The question is which of 12 zirconium vacancies has a defect formation energy of 16.74 eV, within 0.60 eV. We calculate the defect formation energy with PBEsol in VASP 6.6.1, one candidate at a time. The table below lists the outward shift of the neighbours for every candidate, taken from earlier calculations.

| candidate | crystal structure | defect | mean outward shift of neighbours (Å) |
|---|---|---|---|
| Zr2Ta3 | R-3m | Zr vacancy, cell of 34 atoms | -0.17 |
| ZrAl2 | P6_3/mmc | Zr vacancy, cell of 35 atoms | 0.01 |
| ZrTiH2 | Pmmm | Zr vacancy, cell of 31 atoms | -0.22 |
| ZrTiNO | R3m | Zr vacancy, cell of 27 atoms | 0.05 |
| Zr3Hf | P-6m2 | Zr vacancy (next to 12 Zr), cell of 35 atoms | -0.02 |
| Zr2HfTiN4 | Pmm2 | Zr vacancy (site 2 of 2), cell of 31 atoms | 0.02 |
| Zr2SiGeO8 | I-4 | Zr vacancy (site 2 of 2), cell of 23 atoms | 0.20 |
| Zr3HfO8 | I-42m | Zr vacancy (8-fold site), cell of 23 atoms | 0.13 |
| ZrSi | Pnma | Zr vacancy, cell of 31 atoms | -0.07 |
| Zr2HfN3 | I4/mmm | Zr vacancy, cell of 29 atoms | 0.07 |
| ZrTa2C3 | P-3m1 | Zr vacancy, cell of 23 atoms | 0.05 |
| Zr3Hf4Sn | Pmm2 | Zr vacancy (site 1 of 3), cell of 31 atoms | -0.03 |

So for zirconium vacancies, the earlier results suggest a rule: when the outward shift of the neighbours is larger, the defect formation energy is mostly higher too. We use that to pick candidates.

First we calculate the Zr vacancy in Zr2Ta3. The result is 0.45 eV. We're under the target, so the next candidate should have a larger outward shift of the neighbours. The Zr vacancy in Zr3HfO8 has 0.13 Å, and it comes out at 16.88 eV. The result for the Zr vacancy in Zr3HfO8 is 16.88 eV, which meets the target after two runs altogether.